### How a crystal with a target effective electron mass is picked out from crystals that contain sulfur

The task is to find which of 10 crystals that contain sulfur has an effective electron mass of 0.592 mₑ, within 0.020 mₑ. For this, the effective electron mass of one candidate after another is calculated with PBEsol+D3, using GPAW. Before the search is started, the known values of band gap for the candidates are listed, taken from earlier calculations.

```
candidate   structure  band gap (eV)
TeSO6             R-3          1.507
GaInS2            R3m          0.915
Li3Al2GaS6         C2          1.552
GaInS2          P-3m1          1.000
In2SeS            R3m          0.489
LiS2ClO2         Imm2          1.876
SnS2        CdI2 type          1.093
ZnAl2S4        spinel          2.348
SO3              R-3c          1.871
Al2CdS4        spinel          2.490
```

In earlier results for crystals that contain sulfur, crystals with a larger band gap mostly showed a larger effective electron mass. Candidates are therefore picked with this trend in mind.

First, Li3Al2GaS6 is calculated, and a value of 0.232 mₑ is found. The value is too low. The next candidate is therefore LiS2ClO2, whose band gap of 1.876 eV is larger, and 1.587 mₑ is found for it. The value is too high. The next candidate is therefore SO3, whose band gap of 1.871 eV is smaller, and 0.602 mₑ is found for it. With this crystal the target is reached, so no further candidates need to be calculated.